# On the biaxial strain in the (001) plane required for a given in-plane stress of WSiGe (Cmmm)

Calculations with SevenNet-l3i5, performed in SevenNet 0.13.0, are used to determine the biaxial strain in the (001) plane at which WSiGe (Cmmm) attains an in-plane stress of −13.33 GPa, to within 1.00 GPa. The set of settings at which calculations were possible is limited to -2.4, -1.2, +1.2 and +2.4 %.

The first calculation, at −1.2 %, gives −5.79 GPa.

The value obtained so far is too high. Since more stretching needs more tensile stress, the next run uses −2.4 %, which gives −12.69 GPa.

This value meets the target of −13.33 GPa within the tolerance, so no further runs are required.